For ZnSiO3 (Imm2), the aim is a band gap of 2.51 eV, within 0.01 eV. The biaxial strain in the (010) plane is varied, and each setting is calculated with PBEsol+D3 in SIESTA 5.4.2. The geometries used here come from an earlier relaxation with PBEsol. Calculations are available only at -2, -1, 0, +1 and +2 %.

Starting at 0 %, the calculation returns 2.65 eV. The value so far exceeds the target. To find the direction, a second run is made at +1 %, which gives 2.58 eV. A linear estimate from the last two results points to about +2.0 %. The closest setting that can be used is +2 %. It yields 2.51 eV. With this value the target is reached within the tolerance. The search is complete.